Dependence of the density of ZrHfAl4C5 (R3m) on the biaxial strain in the (0001) plane

The aim is to find the biaxial strain in the (0001) plane at which the density of ZrHfAl4C5 (R3m) reaches 5.69 g/cm³, within 0.01 g/cm³. Calculations with PBEsol in VASP 6.6.1 are used to answer this. Calculations are available only at the settings -3, -2, -1 and 0 %.

Starting at -3 %, the calculation produces 5.87 g/cm³. The value so far is too high. Since stretching a crystal usually lowers its density, the next run used -2 %, which gave 5.78 g/cm³.

A straight line through the last two runs reaches the target at about -1.0 %. The nearest available setting is -1 %, which gives 5.69 g/cm³. This is close enough to the target of 5.69 g/cm³, and the search stops.